**Adjusting pressure to reach a given lattice parameter a in HfTi6C7 (R-3m)**

This search finds the pressure for which HfTi6C7 (R-3m) reaches a lattice parameter a of 3.074 Å, with a tolerance of 0.002 Å. Runs use MACE-MPA-0 in MACE. The available settings are limited to 0, 4, 8 and 12 GPa. No other values can be run.

At 0 GPa, the result is 3.103 Å. Pressure usually shortens the lattice parameters. As the value is too high, 4 GPa is the next setting to try. It gives 3.088 Å. A linear estimate from the last two runs puts the target at about 7.7 GPa. The run at 8 GPa, the closest setting, gives 3.074 Å. The target is met within the tolerance, which ends the search.

The table gives every run from the preceding steps, ordered as they were performed.

| pressure (GPa) | a (Å) |
|---|---|
| 0 | 3.103 |
| 4 | 3.088 |
| 8 | 3.074 |